The aim of this part of the work was to locate the pressure for which the band gap of RbAgI2 (P-3m1) equals 2.258 eV within a tolerance of 0.010 eV. The calculations were carried out with PBEsol in FLEUR. Since runs are possible only at 0, 1, 2, 3 and 4 GPa, the answer is restricted to these values.

An initial calculation at 2 GPa yields 2.206 eV. With the value below the target and only one run available, we probed the dependence with a calculation at 0 GPa, which gives 2.089 eV.

The straight line defined by the last two results crosses the target at approximately 2.9 GPa, so the next run was made at 3 GPa, the nearest available setting. It yields 2.254 eV. This is close enough to the target of 2.258 eV to fall within the tolerance, which ended the search.